Progress on finding the share of P replaced by Si that gives Nb3AsP2 (C2) the wanted lattice parameter a

Using PBE in Quantum ESPRESSO, we searched for the share of P replaced by Si that brings the lattice parameter a of Nb3AsP2 (C2) to 4.822 Å, with a tolerance of 0.001 Å. Our runs are restricted to 0, 8.33, 12.5 and 25 %, which means any answer must come from among these points.

The first run, at 12.5 %, gave 4.813 Å.

That was lower than wanted, but one run could not show which way to go, so we probed at 25 % as well and found 4.821 Å. That is close enough to the target of 4.822 Å, and no further runs were needed.